### A target minimum direct gap among films that contain boron

The task is to find, among 14 films that contain boron, a crystal with a minimum direct gap of 1.1 eV, to within 0.1 eV, calculating one candidate at a time with r2SCAN in the unnamed code.

The earlier calculations give us the mean nearest-neighbour distance of every candidate, as the table shows:

```
candidate         crystal structure    film  mean nearest-neighbour distance (Å)
YInB2N4(010)                     Cm   7.2 Å                                 1.65
AlBP2(100)                     C2/m   5.9 Å                                 2.00
BAs(110)                zinc blende  11.9 Å                                 2.04
AlCu2BS4(100)                   I-4   7.6 Å                                 2.02
AlBN2(11-20)                    R3m   8.5 Å                                 1.59
YB6(111)                      Pm-3m   4.7 Å                                 1.79
In2BAs3(100)                   Imm2   9.8 Å                                 2.26
TaBO4(110)                 I4_1/amd  13.2 Å                                 1.57
BSbO4(110)                 I4_1/amd   4.4 Å                                 1.60
BAsO4(100)                      I-4   6.9 Å                                 1.49
Al3InBAs5(11-20)                R3m   5.9 Å                                 2.32
InAg2BS4(100)                   I-4   5.5 Å                                 2.13
LiGeBO4(100)                    I-4   4.5 Å                                 1.56
InBPN(11-20)                   P3m1   5.1 Å                                 1.74
```

What guides the choice is a trend in earlier results for films that contain boron: where the mean nearest-neighbour distance is larger, the minimum direct gap is mostly smaller.

Our first pick is InAg2BS4(100). It comes out at 1.3 eV. The value lies above the target. A crystal with a larger mean nearest-neighbour distance should help, so In2BAs3(100) (2.26 Å) is next, giving 1.1 eV. That settles it: this crystal is the one we were looking for.